Target: a volume per atom of 20.7 Å³ for W4TeSe7 (P3m1), within 0.1 Å³. The biaxial strain in the (0001) plane is varied in SevenNet-0+D3(BJ) runs with SevenNet 0.13.0. The only available settings are -3, -1.5, 0, +1.5 and +3 %.

The search starts at -3 %, which gives 20.1 Å³. The value so far is too low. Since stretching a crystal usually gives it more volume, the next run uses 0 %, which gives 20.7 Å³. The target, 20.7 Å³, is reached within tolerance, so the search ends here after two runs.